We search for the biaxial strain in its plane that sets the film height of GeBi2Te4 (single layer) to 11.31 Å within 0.02 Å. Each run uses PBE in GPAW. Calculations are available only at 0, +1, +2 and +4 %.

At +4 %, the first calculation yields 10.91 Å. Starting from the end of the range gives a value that falls short of the target. All remaining settings lie on one side. The next choice is +1 %, giving 11.22 Å. A linear estimate places the target near +0.1 %. The closest available setting is 0 %. The run gives 11.32 Å. This agrees with the target within the tolerance, and the search ends.

A complete list of runs, in order of execution, follows.

```
strain (%)	height (Å)
4	10.91
1	11.22
0	11.32
```